The aim is to find the pressure at which La2O3 (P-3m1) has a density of 7.328 g/cm³, to within 0.030 g/cm³. Calculations were carried out with PBEsol+D3(BJ) in GPAW. Calculations are available only at 0, 2.5, 5, 7.5 and 10 GPa.

The value obtained at 0 GPa, the starting point, is 6.931 g/cm³. So far the value is too low. It is known that pressure raises the density. The search therefore continues with 2.5 GPa, and the result is 7.069 g/cm³. The last two runs, joined by a straight line, point to approximately 7.2 GPa. At 7.5 GPa, the closest available setting, the value is 7.329 g/cm³. This value meets the target within the tolerance, and the search is therefore complete.